Among 9 crystals with the rock-salt structure, we seek one with a lattice parameter a of 5.62 Å within 0.08 Å. The lattice parameter a is calculated for one candidate at a time with SVWN5 in VASP.

The candidates and their known mean atomic mass are listed as follows.

| candidate | mean atomic mass (u) |
|---|---|
| PbTe | 167.4 |
| PbSe | 143.1 |
| FeO | 35.9 |
| SrO | 51.8 |
| PbS | 119.6 |
| SnTe | 123.2 |
| EuS | 92.0 |
| KF | 29.0 |
| NiO | 37.3 |

As earlier results for crystals with the rock-salt structure show, candidates whose mean atomic mass is higher usually have a lattice parameter a that is larger as well. The search is steered by this trend.

1. For the first candidate, KF, the calculation yields 5.17 Å.
2. The value lies below the target. The next candidate, SrO, has a higher mean atomic mass of 51.8 u and gives 5.07 Å.
3. Contrary to the rule of thumb, SrO moved the result away from the target. Evidently the mean atomic mass does not account for everything, and the search goes on. With the result too low, EuS is selected for its higher mean atomic mass (92.0 u). Its calculated value is 5.62 Å.

This crystal is therefore the one sought, and the search ends after three runs.